The aim is to find the biaxial strain in the (001) plane that brings the strain normal to the plane of Si5Ge2C3 (I-4m2) to 2.7 % within 0.3 %, using r2SCAN calculations performed in VASP. The available runs are restricted to the settings -3, -1.5, +1.5 and +3 %.

A first calculation at +3 % gives −2.5 %. The last value was too low. Because a crystal that is stretched in a plane usually gets thinner across it, the search continued at +1.5 %, where the value is −1.3 %. A linear estimate from the last two runs places the target near −3.5 %. The closest setting available, −3 %, yields 2.8 %. With this result the target of 2.7 % is met within the tolerance, and the search ends.

The runs described above are listed below in the order in which they were performed.

| strain (%) | normal strain (%) |
|---|---|
| 3 | −2.5 |
| 1.5 | −1.3 |
| −3 | 2.8 |